A search among crystals with the spinel structure that contain sulfur for a prescribed formation energy

We search 10 crystals with the spinel structure that contain sulfur for one with a formation energy of −1.14 eV/atom within 0.06 eV/atom, calculating formation energy with r2SCAN in VASP for one candidate at a time.

From earlier calculations, the candidates have the following mean nearest-neighbour distances:

```
candidate  mean nearest-neighbour distance (Å)
Sc2ZnS4                                   2.42
Al2CdS4                                   2.44
CaCo2S4                                   2.36
Co2CuS4                                   2.24
ZnIn2S4                                   2.45
La2CdS4                                   2.70
Y2CdS4                                    2.62
CuRh2S4                                   2.30
MgSc2S4                                   2.49
Cr2FeS4                                   2.33
```

The selection is guided by earlier results for crystals with the spinel structure that contain sulfur: in these, the formation energy mostly falls as the mean nearest-neighbour distance rises. Initial candidate: MgSc2S4, with −2.07 eV/atom. The result is too low. Next is a crystal with a smaller mean nearest-neighbour distance: CuRh2S4, with 2.30 Å. It gives −0.58 eV/atom. From a linear fit to the last two results, the target corresponds to a mean nearest-neighbour distance near 2.37 Å. CaCo2S4, at 2.36 Å, is calculated next: −0.82 eV/atom. Assuming a straight line through the last two results, the target lies at a mean nearest-neighbour distance of about 2.44 Å. Al2CdS4 (2.44 Å) is closest and yields −1.14 eV/atom. The crystal therefore matches the target of −1.14 eV/atom within tolerance, after four runs.